The runs below search 12 crystals that contain scandium for one whose effective electron mass is 2.33 mₑ, allowing 0.08 mₑ either way. Each run covers one candidate and uses PBE in GPAW. Previous calculations provide the minimum direct gap of each candidate. They are summarised in the table below.

| candidate | structure | minimum direct gap (eV) |
|---|---|---|
| Sc2GeS4 | I-4m2 | 1.04 |
| ScPb2SbO6 | Fm-3m | 2.69 |
| Sc2TaNbO8 | C2 | 3.60 |
| ScAgTeS | P1 | 1.28 |
| Sc3BiO6 | R3 | 3.08 |
| ScBN2 | R3m | 2.62 |
| ScIn2BN4 | Pm | 0.98 |
| Sc2SiGeO7 | Cm | 4.51 |
| Rb2KScH6 | Fm-3m | 2.96 |
| YSc2In2N5 | C2/m | 1.52 |
| SrSc2HfO6 | P4/mmm | 1.72 |
| ScBiO3 | R3m | 3.43 |

For crystals that contain scandium, the minimum direct gap and the effective electron mass have mostly risen together in earlier results. Those with a larger minimum direct gap tend to have a larger effective electron mass, and this guides the choice.

The search starts with YSc2In2N5, whose effective electron mass turns out to be 0.50 mₑ. That is below the target. The next candidate therefore has a larger minimum direct gap: Sc2SiGeO7, at 4.51 eV, which gives 2.38 mₑ. The search stops here, since this crystal is the one that was looked for.